This search looks for the share of Nb replaced by Ta that brings the maximum zone-centre vibration frequency of NbP (I4_1md) to 381.9 cm⁻¹, within 0.9 cm⁻¹, using PET-OMat-S in UPET. Calculations are available at 0, 25, 50, 75 and 100 % and at no other settings.

Run one is at 75 % and gives 398.2 cm⁻¹. The result lies above the target, so a second run at 50 % is needed to find the direction. It gives 394.8 cm⁻¹. Right direction, but too short a step. Going further, to 25 %, gives 390.1 cm⁻¹. The last step went the right way but not far enough, so the next run is at 0 %, further on. It gives 381.6 cm⁻¹. This is within the tolerance, so the search ends. An interpolation between runs puts exactly 381.9 cm⁻¹ at about 0.9 %.